This search aims to find which of 16 crystals that contain germanium reaches a density of 6.519 g/cm³, to within 0.300 g/cm³. The calculations use r2SCAN in GPAW, one crystal after another.

The table below lists the mean atomic mass of each candidate, which is already known.

```json
[
  {"candidate": "ZnCu2GeS4 (I-42m)", "mean atomic mass (u)": 49.17},
  {"candidate": "SnGeSiC (Cm)", "mean atomic mass (u)": 57.86},
  {"candidate": "Si6GeSnO16 (C2/m)", "mean atomic mass (u)": 25.66},
  {"candidate": "Si2GeN4 (P2_1/m)", "mean atomic mass (u)": 26.40},
  {"candidate": "Hf2SiGeO8 (Cmm2)", "mean atomic mass (u)": 48.81},
  {"candidate": "GeSn (R-3m)", "mean atomic mass (u)": 95.67},
  {"candidate": "Ge11Sn (P3m1)", "mean atomic mass (u)": 76.47},
  {"candidate": "In2CdGeSb4 (I-42m)", "mean atomic mass (u)": 112.72},
  {"candidate": "Co2PdPtGe4 (Pm)", "mean atomic mass (u)": 88.74},
  {"candidate": "LuAuGe (P6_3mc)", "mean atomic mass (u)": 148.19},
  {"candidate": "W2Ge (P-31m)", "mean atomic mass (u)": 146.77},
  {"candidate": "GeSn6C5 (P31m)", "mean atomic mass (u)": 70.41},
  {"candidate": "SiGe (R-3m)", "mean atomic mass (u)": 50.36},
  {"candidate": "GePbC2 (P-4m2)", "mean atomic mass (u)": 75.96},
  {"candidate": "Si3Ge (C2/m)", "mean atomic mass (u)": 39.22},
  {"candidate": "Si3Ge4Sn (Cm)", "mean atomic mass (u)": 61.69}
]
```

Among crystals that contain germanium, the mean atomic mass and the density tend to rise together in earlier results, so a higher mean atomic mass points to a higher density. This helps decide where to look.

To start with, ZnCu2GeS4 is calculated and gives 4.393 g/cm³. The value lies below the target. A higher mean atomic mass is needed, and GePbC2, with 75.96 u, gives 8.486 g/cm³. A linear estimate places the target at a mean atomic mass of around 63.09 u, so the next candidate is Si3Ge4Sn, whose mean atomic mass is 61.69 u. It gives 4.441 g/cm³. Following a straight line through the last two points leads to a mean atomic mass of about 69.02 u. The best match left is GeSn6C5, with 70.41 u, and the calculation returns 6.621 g/cm³. The result sits close enough to the target to settle the matter, and the search ends with this crystal after four runs.